Looking through crystals of space group R3m for the right mean nearest-neighbour distance

Here the task was to find, among 8 crystals of space group R3m, a crystal with a mean nearest-neighbour distance of 2.58 Å (tolerance 0.01 Å). We worked through them one by one with MACE-MPA-0 calculations in MACE.

We already had the mean atomic mass for each candidate, as the table below shows.

| candidate | mean atomic mass (u) |
|---|---|
| Si8Ge5C | 42.8 |
| ZrTiC | 50.4 |
| Li3Ag2BrCl4 | 45.8 |
| GaInSbN | 80.1 |
| ZrHf2Cr2N5 | 62.2 |
| In8As4P3N | 82.8 |
| Ga5Sb3As2 | 86.4 |
| Co2Ni2Pt | 86.1 |

Earlier results for crystals of space group R3m showed that those with a higher mean atomic mass mostly had a larger mean nearest-neighbour distance. We used that to guide the choice.

We started with Li3Ag2BrCl4, which gave 2.48 Å.

To bring the value up, the next pick had a higher mean atomic mass. It was ZrHf2Cr2N5, whose mean atomic mass was 62.2 u, and the result was 2.17 Å.

For ZrHf2Cr2N5 the value went the wrong way, which showed that mean atomic mass did not tell the whole story. The search continued. Since the result was below the target, we moved to a higher mean atomic mass and took Ga5Sb3As2 (86.4 u), which gave 2.58 Å.

That matched the target of 2.58 Å, and the search ended after three runs.